For Mn3Pt2Mo3 (P-6m2), we look for the strain along [1-100] under uniaxial stress at which the volume per atom equals 13.647 Å³ to within 0.007 Å³. Each run uses PBEsol in VASP 6.6.1. The setting can take the values 0, +0.8, +1.6 and +2.4 %, and runs at intermediate settings are not possible.

At +0.8 %, the first result is 13.562 Å³.

Setting +1.6 % is tried next and gives 13.605 Å³. The choice follows from the last result being too low, since stretching a crystal usually gives it more volume.

The straight line through the last two results meets the target at roughly +2.38 %. Running at the nearest setting, +2.4 %, gives 13.649 Å³.

With this, the target is met and the search is complete.